Which of these 10 films that contain potassium has a band gap of 2.66 eV, within 0.20 eV? Each candidate is calculated in turn, with PBE in Quantum ESPRESSO 7.5.

From earlier calculations, the mean nearest-neighbour distance is known for every candidate. It is listed below.

\begin{tabular}{lrrr}
\hline
candidate & crystal structure & film & mean nearest-neighbour distance (Å) \\
\hline
K2InTl(110) & F-43m & 8.7 Å & 3.41 \\
KBiO3(11-20) & R-3c & 9.1 Å & 2.20 \\
CsKF2(110) & P4/mmm & 8.8 Å & 2.78 \\
K4I2O(100) & I4/mmm & 10.7 Å & 2.89 \\
K2PdC2(11-20) & P-3m1 & 5.2 Å & 2.02 \\
KAlClF3(100) & – & 7 Å, Cl at the surface & 1.96 \\
KIn4(100) & I4/mmm & 4.9 Å & 3.13 \\
Cs2K(110) & – & 11 Å, Cs at the surface & 4.54 \\
K2Ba3Sr3(11-20) & R3m & 10.6 Å & 4.21 \\
CsKSnCl6(110) & F-43m & 7.4 Å & 2.68 \\
\hline
\end{tabular}

Earlier data on films that contain potassium help here. Those with a larger mean nearest-neighbour distance tend to have a smaller band gap. So the mean nearest-neighbour distance points to the next candidate.

Start with K2Ba3Sr3(11-20). Result: 0.00 eV.

The last result is too low. So a crystal with a smaller mean nearest-neighbour distance is next: KIn4(100), with 3.13 Å. It gives 0.00 eV.

The result is below the target. So the next pick is KAlClF3(100), with a smaller mean nearest-neighbour distance of 1.96 Å. It gives 5.11 eV.

The last two results define a straight line. It meets the target near a mean nearest-neighbour distance of 2.52 Å. Closest left: CsKSnCl6(110), at 2.68 Å, giving 2.69 eV.

This crystal matches the target 2.66 eV. The search stops after four runs.